Which share of Sb replaced by Bi gives Li3Sb (Fm-3m) a mean nearest-neighbour distance of 2.8421 Å, within 0.0020 Å? To find out, we calculate the mean nearest-neighbour distance with r2SCAN in GPAW at several settings. Only the settings 0, 25, 50, 75 and 100 % are open to calculation, and no values in between can be tried.

The search opens with a run at 25 %, which gives 2.8467 Å. The value is too high, but from one run we cannot tell the direction. So we try 75 %, which gives 2.8816 Å. The last step went the wrong way, so we turn to 0 %, on the other side. This gives 2.8415 Å. This meets the tolerance, and no further runs are needed. For exactly 2.8421 Å, interpolation between the runs suggests a setting of about 2.9 %.